Aim: find the biaxial strain in the (0001) plane at which Ge3Sn (P-3m1) has an in-plane stress of 1.722 GPa, within 0.200 GPa. Calculations with PBE in GPAW 26.7.0. Settings that can be run are limited to -1.6, -0.8, +0.8 and +1.6 %.

Initial setting -0.8 %. Result: -1.066 GPa. Value too low at this point. Because more stretching needs more tensile stress, the correction points toward +0.8 %. Run at +0.8 %: 0.890 GPa. From a linear estimate through the last two points, the target lies at about +1.48 %. The nearest setting available is +1.6 %, which gives 1.816 GPa. The target was 1.722 GPa, and this result is within tolerance. Done.